At which pressure does the minimum direct gap of CaSnO3 (R3m) reach 3.92 eV, within 0.06 eV? Calculations with PBE in CP2K 2026.2 are used to answer this question. The geometries were not optimised in these calculations but taken from an earlier relaxation with LDA. Within this study, a crystal can be computed at 0, 4, 8 and 16 GPa only.

An initial run is made at 8 GPa, and it gives 3.32 eV. Because the value is below the target and its trend is not yet known, the next run is placed at 4 GPa. It gives 3.01 eV. Drawing a straight line through the last two points places the target near 15.7 GPa. The run is made at 16 GPa, the nearest possible setting, and returns 3.88 eV. The result falls within the tolerance, which concludes the search.